This entry searches 10 crystals of space group Imm2 for one with a net spin moment per atom of 0.188 μB, within 0.040 μB. Candidates are calculated one by one with PBEsol in VASP 6.6.1.

The density of states near the Fermi level of each candidate is known from earlier calculations. The table lists them.

| candidate | DOS within 0.2 eV of the Fermi level (states/eV per atom) |
|---|---|
| LaSmNi2Rh2 | 2.1 |
| Zn2CrGe2 | 0.4 |
| Co3Ag | 0.9 |
| TaNbCrC3 | 0.4 |
| CoPt | 1.1 |
| CrHg2Ge2 | 0.4 |
| Nb2CrCN2 | 0.5 |
| KCrBiO3 | 0.3 |
| Fe3CoNi3 | 1.0 |
| LaTiAl2O6 | 0.2 |

Earlier results for crystals of space group Imm2 show that a higher density of states near the Fermi level mostly goes with a larger net spin moment per atom. This guides the choice. The search starts with CoPt. The result is 1.087 μB. Above the target. A lower density of states near the Fermi level is needed, so LaTiAl2O6 comes next, with 0.2 states/eV per atom. Its result is 0.100 μB. By a straight line through the two latest results, the target lies near a density of states near the Fermi level of 0.3 states/eV per atom. KCrBiO3 is closest among the rest, at 0.3 states/eV per atom, and gives 0.479 μB. No match found. Going by the results so far and the search rule, the wanted crystal should have a density of states near the Fermi level from 0.2 states/eV per atom to 0.3 states/eV per atom. No untried candidate has a density of states near the Fermi level in this range. The closest result was 0.100 μB, for LaTiAl2O6.